Biaxial strain in the (0001) plane as a control on the elastic constant C11 of ZnGeN2 (R-3m)

We ask at which biaxial strain in the (0001) plane the elastic constant C11 of ZnGeN2 (R-3m) reaches 359.77 GPa, within 9.00 GPa, and answer with PBEsol calculations in Quantum ESPRESSO. Here the calculation accepts only a few settings, namely -2.4, -1.2, 0, +1.2 and +2.4 %.

We begin at -1.2 %, which gives 489.15 GPa. The result is above the target. To find the direction, we run at +1.2 % as well, and obtain 403.94 GPa. If we draw a straight line through the last two results, it hits the target near +2.4 %. At +2.4 %, the nearest setting, we obtain 362.47 GPa. That value lies close enough to the target, 359.77 GPa, and we stop after three runs.